## Screening of crystals with the cubic perovskite structure for a given minimum direct gap

We ask which of 11 crystals with the cubic perovskite structure has a minimum direct gap of 3.5 eV, within 0.1 eV. We compute the minimum direct gap for one candidate at a time with PBEsol+D3 in GPAW 26.7.0.

For each candidate, the volume per atom is known from previous calculations. These values are shown below.

```
candidate  volume per atom (Å³)
CsPbF3                   21.790
LaGaO3                   11.706
CsGeBr3                  32.244
CsZnCl3                  24.091
CsPbI3                   47.607
LaAlO3                   10.669
CsPbCl3                  34.787
CsCdBr3                  32.402
LaInO3                   13.828
BaSnO3                   13.896
CsCdCl3                  27.782
```

Earlier results for crystals with the cubic perovskite structure show that a larger volume per atom mostly goes with a smaller minimum direct gap. This trend guides the choice of candidates.

We compute CsPbF3 first and obtain 2.4 eV. This falls short of the target. The next candidate has a smaller volume per atom. We choose LaAlO3, with 10.669 Å³, which yields 3.5 eV. This crystal is therefore the one sought, and the search ends.